**Searching among crystals that contain molybdenum for a chosen quasiparticle mass enhancement**

Calculations with PBEsol+DMFT in w2dynamics 1.1.5 on the bands of Quantum ESPRESSO 7.5 are used to identify which of 14 crystals that contain molybdenum reaches a quasiparticle mass enhancement of 2.17, within 0.05. The candidates are treated one at a time. All structures entered the calculations already relaxed, the relaxation having been done with r2SCAN. The calculations assume a paramagnet at 600 K. The table below lists the candidates together with their maximum instantaneous d-shell moment, as obtained in earlier calculations.

```
candidate	max. instantaneous moment of a d shell (μB)
Ba2TiMoO6 (Fm-3m)	2.002
WMoSi2Ge2 (Cmmm)	1.686
MoP2 (C2/m)	1.712
TiAlMo2C2 (P6_3/mmc)	1.742
TaAlMoC (P6_3mc)	1.747
RhIrMo6 (Pm-3)	1.774
GaMo2C (P6_3/mmc)	1.746
Ta3MoC4 (Pmmm)	1.736
Ti3Al2Mo (P-3m1)	1.681
WMo (CsCl type)	1.713
MoPb3O8 (Immm)	1.570
Mo3Ge (P6_3/mmc)	1.730
MoP2 (Cmc2_1)	1.706
TaMoO4 (Cmmm)	1.946
```

Earlier results for crystals that contain molybdenum show that those with a larger maximum instantaneous d-shell moment mostly also have a larger quasiparticle mass enhancement, and this guides the choice among the candidates.

The search starts with MoPb3O8, which gives 1.04. The last result lies below the target, which points to a crystal with a larger maximum instantaneous d-shell moment. RhIrMo6, at 1.774 μB, produces 1.14. Too low, then. Moving to a larger maximum instantaneous d-shell moment leads to Ba2TiMoO6 (2.002 μB), for which the calculation returns 2.55. A linear estimate from the last two results gives a maximum instantaneous d-shell moment of about 1.941 μB. TaMoO4 is nearest among those left. Its maximum instantaneous d-shell moment is 1.946 μB, and it gives 2.20. With this value close to 2.17, the search has found its crystal after four runs.